# Which of the crystals that contain tin has the band gap we need

To find which of 15 crystals that contain tin has a band gap within 0.20 eV of 5.05 eV, I calculated the candidates in turn with evGW0@r2SCAN, using VASP 6.6.1. All structures had been relaxed with HSE06 first, and I used them as they were. The table below gives the mean atomic mass of each candidate, known before the search.

```
candidate            structure  mean atomic mass (u)
SrSnO3                    Imma                 50.87
CdCu2SnSe2S2                C2                 72.53
CdAg2SnTe3S                 P1                107.71
ZrGe2SnO6               P4/mmm                 45.12
CaSn2PbO6               P4/mmm                 58.07
CdAg2SnTe3S                 Cc                107.71
HfZn2SnO6                   R3                 52.40
CdCu2SnSe2S2                Pc                 72.53
Zn2GeSnO6                   R3                 41.81
BaSnO3        cubic perovskite                 60.81
SnO2                    rutile                 50.24
TiZn2SnO6                   R3                 39.33
BaSrSnO4                Cmc2_1                 58.24
Si3Sn3N8                    C2                 39.46
CdCu2SnSe2S2              Fmm2                 72.53
```

For crystals that contain tin, previous results suggest that a higher mean atomic mass tends to mean a smaller band gap, and I picked candidates accordingly.

The first crystal I calculated was SrSnO3, which gave 4.01 eV. That was too low. I tried TiZn2SnO6 next, with a mean atomic mass of 39.33 u, which is lower, and found 4.94 eV. So this one fits, and I did not need to look further.